Calculations with optB88-vdW in SIESTA are used to find which of 8 crystals of the Cu3Au type reaches a longitudinal speed of sound of 4.0 km/s, within 0.1 km/s. We go through the candidates one by one. Earlier calculations give the volume per atom of each candidate. The table below lists these values.

```json
[
  {"candidate": "Pt3Pb", "volume per atom (Å³)": 17.870},
  {"candidate": "TiPt3", "volume per atom (Å³)": 15.438},
  {"candidate": "CoPt3", "volume per atom (Å³)": 14.737},
  {"candidate": "Pt3Sn", "volume per atom (Å³)": 16.988},
  {"candidate": "Al3Rh", "volume per atom (Å³)": 14.833},
  {"candidate": "TiZn3", "volume per atom (Å³)": 14.833},
  {"candidate": "Al3Co", "volume per atom (Å³)": 13.793},
  {"candidate": "TiPd3", "volume per atom (Å³)": 15.076}
]
```

For crystals of the Cu3Au type, earlier results suggest a pattern. Where the volume per atom is larger, the longitudinal speed of sound is mostly lower. We let this guide the search. We start the search with Al3Rh and obtain 5.9 km/s. Too high. To bring the value down, we move to a larger volume per atom. The next candidate is Pt3Pb with 17.870 Å³, and it gives 3.6 km/s. The last two results define a straight line. It reaches the target at a volume per atom of roughly 17.342 Å³, so we take Pt3Sn, with 16.988 Å³. The result is 4.0 km/s. This is within the tolerance of the target, so this crystal is the one we were looking for.